Finding a target formation energy among crystals that contain tungsten

Among 8 crystals that contain tungsten, one is sought with a formation energy of -0.89 eV/atom, within 0.02 eV/atom. Since each formation energy must be calculated with PBE+D3(BJ) in VASP, the candidates are taken one by one.

Each candidate's mean atomic mass is available beforehand and is shown in the table.

| candidate | structure | mean atomic mass (u) |
|---|---|---|
| VW3Te2Se6 | Pm | 111 |
| WMo3Se2S6 | P-6m2 | 68 |
| Ta2W2Se3S5 | P3m1 | 94 |
| ReW3Te2Se6 | Pmm2 | 122 |
| Nb3WTeSe7 | P3m1 | 95 |
| NbWSe3S | P3m1 | 91 |
| WMoSe2S2 | P-3m1 | 84 |
| WMo3Te5Se3 | Pm | 112 |

The choice is guided by earlier results for crystals that contain tungsten, which show that those with a higher mean atomic mass mostly have a higher formation energy.

The first candidate is VW3Te2Se6, and its formation energy comes out as -0.45 eV/atom.

The result exceeds the target. The next candidate therefore has a lower mean atomic mass: WMoSe2S2 (84 u), which gives -0.79 eV/atom.

Too high. We move to a lower mean atomic mass and take WMo3Se2S6, whose mean atomic mass is 68 u. The result is -0.88 eV/atom.

With this value the target of -0.89 eV/atom is met within the tolerance, and this crystal is taken as the one sought.